Using PBE in the unnamed plane-wave code, we calculate the maximum atomic spin moment of 8 films that contain tantalum one at a time until one reaches 1.1 μB, within 0.1 μB. The mean nearest-neighbour distance of every candidate is already known from earlier calculations and is collected below.

| candidate | crystal structure | film | mean nearest-neighbour distance (Å) |
|---|---|---|---|
| TaMn(100) | Cmmm | 8.0 Å | 2.54 |
| ScTaFeCo(110) | P4mm | 4.3 Å | 2.44 |
| TiTa3NbC5(100) | – | 9 Å, Ti at the surface | 2.10 |
| ScTaCo2(110) | P4/mmm | 13.1 Å | 2.57 |
| TaCo2(10-10) | P6_3/mmc | 12.4 Å | 2.46 |
| Ta3Mo2N5(11-20) | – | 7 Å, Mo at the surface | 2.14 |
| TiTaO4(110) | I4_1md | 7.1 Å | 1.91 |
| Ta3V2N5(11-20) | – | 7 Å, V at the surface | 2.10 |

Earlier results give a useful pointer here: among films that contain tantalum, those with a larger mean nearest-neighbour distance tend, in most cases, to have a larger maximum atomic spin moment as well. A first calculation on TiTa3NbC5(100) yields 0.2 μB. That falls short of the target, which points to a larger mean nearest-neighbour distance. The next candidate is ScTaFeCo(110) (2.44 Å), and it yields 1.2 μB. This crystal is therefore the one being looked for, and the search stops.